This section looks for the strain along [001] under uniaxial stress that brings the effective electron mass of LaScPbO4 (I4mm) to 0.53 mₑ within 0.01 mₑ. Each run is a PBEsol calculation in VASP. Calculations are limited to this set: -1.5, 0, +1.5 and +3 %.

Starting at 0 %, we obtain 0.49 mₑ. The value is below the target, but from a single run we cannot tell the direction. A second run at -1.5 % gives 0.53 mₑ. That is close enough to 0.53 mₑ, and the search ends after two runs.